Which biaxial strain in the (0001) plane gives Cd2TeSe (R3m) a minimum direct gap of 0.210 eV? A deviation of up to 0.005 eV is accepted. The minimum direct gap is calculated with PBE+D3(BJ) in CP2K 2026.2. The available settings are -1, 0, +1 and +2 %. No others can be computed.

We start at +1 % and get 0.244 eV. The value is too high. One run cannot tell the direction. We try -1 % next and get 0.175 eV. A straight line through the last two results points to 0.0 %. The nearest setting we can use is 0 %. It gives 0.210 eV. That is within the tolerance, so no further run is needed. Total: three runs.